For GaAs (zinc blende), we search for the share of Ga replaced by Al that yields a maximum zone-centre vibration frequency of 364.10 cm⁻¹ within 2.00 cm⁻¹, running PBE calculations in VASP. Runs are available at 0, 25, 50, 75 and 100 % and at no other settings.

The search starts at 50 %, where the result is 358.27 cm⁻¹. The first value is too low, but the way up is not yet clear. A run at 0 % gives 252.58 cm⁻¹. Since the last step points in the wrong direction, the search switches to 100 % on the other side. It gives 375.69 cm⁻¹. The target lies between the results at 50 % and 100 %, so the next run is at 75 %, between them. It gives 363.15 cm⁻¹. This meets the target of 364.10 cm⁻¹ within the tolerance, so no further runs are needed. Interpolating between the runs, we expect exactly 364.10 cm⁻¹ at about 76.9 %.